**Ionisation energy of SiGe (P-3m1) as a function of thickness of a hydrogen-capped film with (11-20) faces: locating a target value**

This section determines, by PBEsol calculations in VASP 6.6.1, the thickness of a hydrogen-capped film with (11-20) faces that brings the ionisation energy of SiGe (P-3m1) to 5.061 eV with a tolerance of 0.050 eV. Structural relaxation was carried out separately, with PBE, before the present calculations were run. The set of permitted settings is limited to 4, 5.9, 7.9 and 9.9 Å, and any run must use one of these.

At 7.9 Å, the starting point, the result is 4.736 eV.

That is too low, but which way to go is not yet known from one run. A trial at 5.9 Å gives 5.052 eV. This falls within tolerance, so the search is complete after two runs.